Our task is to find the thickness of a hydrogen-capped film with (001) faces at which Si (diamond) has an electron affinity of 3.644 eV, within 0.030 eV. Calculations with PBE, run in CP2K, will answer it. The choice is restricted to 4.1, 9.6, 15 and 20.5 Å, since these are the only settings at which a run can be made.

The search opens with a run at 20.5 Å, which gives 3.849 eV. An extreme setting was used first, and it produced a value above what we want. The search can only go one way from there. The next run, with 15 Å, gives 3.781 eV. The last step went the right way but not far enough, so we go on to 9.6 Å. This gives 3.643 eV. This result lies within the tolerance, which completes the search.